# Determination of the biaxial strain in the (010) plane that yields a target band gap in TiWO5 (Pmn2_1)

This study seeks the biaxial strain in the (010) plane that brings the band gap of TiWO5 (Pmn2_1) to 1.113 eV, within 0.020 eV, by means of PBE calculations with CP2K 2026.2. In the present work, only the settings -1, -0.5, 0, +0.5 and +1 % were accessible to calculation.

An initial calculation at 0 % yields 1.193 eV. The first value is above the target, and a single point cannot show the trend. A run at +0.5 % therefore follows, giving 1.118 eV. The result agrees with the target of 1.113 eV within the tolerance, which concludes the search.